**Finding the thickness of a film with (101) faces at which RhPb2 (I4/mcm) reaches a wanted mean nearest-neighbour distance**

For RhPb2 (I4/mcm), we ask which thickness of a film with (101) faces gives a mean nearest-neighbour distance of 2.7449 Å, with a tolerance of 0.0020 Å, and answer it with PBEsol runs in VASP. Runs can be performed at 4.4, 6.6, 8.8 and 11 Å, but not at any intermediate setting.

The first calculation, at 8.8 Å, yields 2.7628 Å. This is too high, and one run does not show which way to go, so we try 6.6 Å, which gives 2.7443 Å. That result meets the target of 2.7449 Å within the tolerance, and we stop after two runs.